### Selection of a crystal from crystals of four elements for a set mean nearest-neighbour distance

To identify which of 11 crystals of four elements had a mean nearest-neighbour distance of 2.1884 Å within 0.0300 Å, the candidates were calculated individually with PBE in Quantum ESPRESSO 7.5.

Values of the mean atomic mass, already known for every candidate, are given in the table below.

```
candidate,structure,mean atomic mass (u)
LiTi2BiO6,P4/mmm,40.76
La4Se3S2O2,Amm2,80.79
Hf2Ti2CN3,R3m,63.34
MgZn2SnO4,P-42m,42.22
Li2TaOF5,P3_1,33.98
TaTlPb2O6,Fm-3m,89.57
Ba2IBrF2,P4mm,86.58
YAl2InN4,P3m1,39.21
ZrHf2TiO8,Amm2,52.01
LiTi2SbO6,R3,32.04
AlGaInN3,I4mm,42.26
```

Earlier results for crystals of four elements showed that those with a higher mean atomic mass mostly had a larger mean nearest-neighbour distance, and this guided the choice of candidates.

The search began with YAl2InN4, which gave a mean nearest-neighbour distance of 1.9823 Å. Being too low, the result led to the choice of ZrHf2TiO8, a crystal with a higher mean atomic mass of 52.01 u, which yielded 2.0073 Å. As the value fell short of the target, the next candidate was Hf2Ti2CN3, whose mean atomic mass was higher at 63.34 u. The result was 2.1986 Å. This crystal satisfied the requirement of 2.1884 Å, and the search closed after three runs.